Pressure needed for a target lattice parameter a in TiTa5Ru6 (P2/m)

Target: lattice parameter a of TiTa5Ru6 (P2/m) at 5.32 Å ± 0.01 Å. Variable: pressure. Method PBEsol, program SIESTA 5.4.2. Runs are available only at 0, 3, 6 and 12 GPa.

At 0 GPa: 5.39 Å. Because pressure usually shortens the lattice parameters, a value that is too high calls for a step toward 6 GPa. Run at 6 GPa: 5.36 Å. A line through the last two results gives about 14.0 GPa. Nearest setting is 12 GPa, result 5.32 Å. That meets the tolerance. No further runs needed.